# Search over pressure for a given lattice parameter c of Zr3Ti5Si8 (Pmm2)

This part of the data set records a search for the pressure that brings the lattice parameter c of Zr3Ti5Si8 (Pmm2) to 8.98 Å, to within 0.02 Å, using calculations with PBE in VASP 6.6.1. Runs can be carried out at 0, 2, 4 and 6 GPa and at no other settings.

At 0 GPa, the starting point, the calculation yields 9.18 Å. The value so far was too high, and since pressure usually shortens the lattice parameters, the search moved to 4 GPa, which gave 8.98 Å. At 4 GPa the calculation gives 8.98 Å, close enough to 8.98 Å, and the search ends after two runs.